This workflow searches 12 crystals that contain aluminium for one whose minimum direct gap equals 1.98 eV to within 0.09 eV, calculating candidates one after another with LDA in SIESTA. A prior relaxation with rev-vdW-DF2 provided the crystal structures on which these calculations are based.

Each candidate's mean atomic mass is already known and serves as a guide. The values are listed below.

```
candidate           mean atomic mass (u)
TaAlPb2O6 (P4/mmm)                    72
AlBN2 (C2/m)                          16
AlB3SbN3 (Imm2)                       28
AlB3As2N2 (Pmm2)                      30
AlB3AsN3 (Imm2)                       22
AlB2N3 (C2/m)                         15
AlB2P3 (Cmcm)                         24
AlGaB2N4 (Pmm2)                       22
AlGaBN3 (P3m1)                        25
GaAlN2 (Pmma)                         31
Al2PN (P-6m2)                         25
Al3B5N8 (Pmm2)                        15
```

In earlier results for crystals that contain aluminium, crystals whose mean atomic mass is higher mostly have a minimum direct gap that is smaller, which serves as a guide for the selection.

The first candidate is Al2PN, whose minimum direct gap comes out as 0.85 eV.

This is too low, so the next candidate should have a lower mean atomic mass. The choice is AlB2N3, whose mean atomic mass is 15 u, and it gives 3.12 eV.

Since the result lies above the target, a crystal with a higher mean atomic mass is taken next: AlB2P3, at 24 u, which gives 0.70 eV.

With the last result too low, AlBN2 is chosen next for its lower mean atomic mass of 16 u. Its calculation gives 3.14 eV.

This is too high, so the next candidate should have a higher mean atomic mass. The choice is AlB3AsN3, whose mean atomic mass is 22 u, and it gives 2.02 eV.

This crystal is therefore the one the search was looking for, and the search ends after five runs.